In this exercise, we search 8 crystals of space group R3m for one with an effective electron mass of 0.40 mₑ, to within 0.02 mₑ. Each candidate is calculated separately with r2SCAN-L in VASP.

For each candidate, the band gap is known from earlier calculations, as shown in the table.

| candidate | band gap (eV) |
|---|---|
| BaAsH | 0.9 |
| B5As4P | 1.3 |
| Sc2CdO4 | 2.4 |
| B5SbAs4 | 0.9 |
| BaSbH | 0.6 |
| MgSc2O4 | 3.0 |
| Sc2ZnO4 | 2.9 |
| AlGaB2N4 | 3.0 |

To choose the next candidate, we use a trend seen in earlier results for crystals of space group R3m: those with a larger band gap mostly have a larger effective electron mass.

First we calculate BaAsH and obtain 0.44 mₑ. That is too high, so the next candidate should have a smaller band gap: BaSbH, with 0.6 eV. It gives 0.41 mₑ. We are within the tolerance now, so the search stops here with this crystal after two runs.